Which of the crystals of space group Cm has the minimum optical phonon frequency we want

Out of 10 crystals of space group Cm, which one has a minimum optical phonon frequency of 74 cm⁻¹, within 2 cm⁻¹? We calculate minimum optical phonon frequency one candidate at a time with MACE-MPA-0 in MACE.

Let's start from what we have: the bulk modulus of every candidate, known from earlier calculations.

| candidate | bulk modulus (GPa) |
|---|---|
| Sc3AlGaN5 | 195.4 |
| Mg3HgO4 | 94.0 |
| Si5Ge7 | 81.2 |
| Al3In2As4N | 74.2 |
| TaSi3Ge2C2 | 109.5 |
| LuNb2AlO8 | 146.4 |
| CuAgGeSe3 | 48.7 |
| Si10GePb | 74.5 |
| GeSnPb3 | 30.0 |
| Cd6TeSe5 | 38.3 |

For crystals of space group Cm, a higher bulk modulus has mostly gone with a higher minimum optical phonon frequency in earlier results, so that's a useful guide here.

Starting with Al3In2As4N, the result is 57 cm⁻¹.

Too low. Next is TaSi3Ge2C2, whose bulk modulus is higher at 109.5 GPa, and it gives 74 cm⁻¹.

So this is the crystal we were looking for.